Tuning the mean nearest-neighbour distance of Zr4Se7S (single layer) through the biaxial strain in its plane

This search aims to find the biaxial strain in its plane at which Zr4Se7S (single layer) attains a mean nearest-neighbour distance of 2.6170 Å, to within 0.0020 Å, using GFN1-xTB calculations in tblite. Runs were possible at -1.5, 0, +1.5 and +3 % and at no other settings, which limits the question to these points.

We begin at 0 %, which yields 2.6296 Å. The value so far was too high. Because stretching a crystal usually moves its atoms apart, the next run used -1.5 %, which gave 2.6169 Å. That is close enough to the target of 2.6170 Å, and the search is complete after two runs. By interpolation between the runs, the setting for exactly 2.6170 Å is about -1.49 %.